The aim was to identify, among 10 crystals that contain bromine, a crystal whose effective hole mass is 0.7 mₑ to within 0.1 mₑ, with each candidate calculated in turn by PBEsol in CP2K.

Earlier calculations provide the minimum direct gap for every candidate, as summarized below.

| candidate | structure | minimum direct gap (eV) |
|---|---|---|
| Cs2Tl2BrCl5 | I4mm | 1.2 |
| Cs2BrCl | P4/mmm | 4.5 |
| RbBrO3 | R3m | 3.5 |
| Cu2IBr | R3m | 0.3 |
| CsBrO3 | R3m | 3.7 |
| K3IBr2 | P-6m2 | 3.3 |
| SrMgBr4 | P4/mmm | 1.9 |
| Mg4AsBr5 | P-62m | 1.8 |
| CsBaBr3 | Pnma | 4.2 |
| KPb2Br5 | I4/mcm | 2.9 |

In earlier results for crystals that contain bromine, crystals with a larger minimum direct gap mostly had a larger effective hole mass as well, which guides the selection here.

The first candidate is Cs2BrCl, with a calculated effective hole mass of 1.0 mₑ.

With the result above the target, we turned to CsBaBr3, whose minimum direct gap of 4.2 eV is smaller, and found 1.6 mₑ.

The result for CsBaBr3 runs counter to the rule of thumb and lies further from the target, so the minimum direct gap does not settle the matter by itself. Being too high, this led us to a candidate with a smaller minimum direct gap, namely K3IBr2 (3.3 eV), for which the calculation gives 1.2 mₑ.

A linear estimate from the last two results places the target near a minimum direct gap of 2.2 eV. The closest remaining candidate is SrMgBr4, with 1.9 eV. It gives 0.8 mₑ.

With this result, the search has found the crystal it was looking for, after four runs.